Films that contain oxygen: locating a crystal with a chosen ionisation energy

We search 8 films that contain oxygen for an ionisation energy of 6.59 eV. The tolerance is 0.10 eV. Candidates are calculated one after the other with PBEsol in SIESTA 5.4.2. Earlier calculations provide the following values of mean nearest-neighbour distance.

```
candidate      crystal structure    film  mean nearest-neighbour distance (Å)
SnO2(001)                 rutile   8.0 Å                                2.035
GeO2(0001)                P3_121  17.1 Å                                1.769
RbBrO3(11-20)                R3m  12.3 Å                                1.950
MgZnO2(110)               P4/mmm   6.3 Å                                2.108
ZrHfO4(100)                I-4m2   8.1 Å                                1.990
TiO2(100)               P4_2/mnm   4.6 Å                                1.818
InCuO2(11-20)               P3m1   7.0 Å                                1.975
HfO2(100)               I4_1/amd   4.0 Å                                1.965
```

Among films that contain oxygen, those with a larger mean nearest-neighbour distance mostly have a lower ionisation energy, according to earlier results. The search uses this trend.

1. The first candidate is SnO2(001). Its ionisation energy comes out at 6.36 eV.
2. Since the value is too low, we try ZrHfO4(100). Its mean nearest-neighbour distance of 1.990 Å is smaller. The result is 6.63 eV.

The result is close enough to 6.59 eV, so this is the crystal looked for.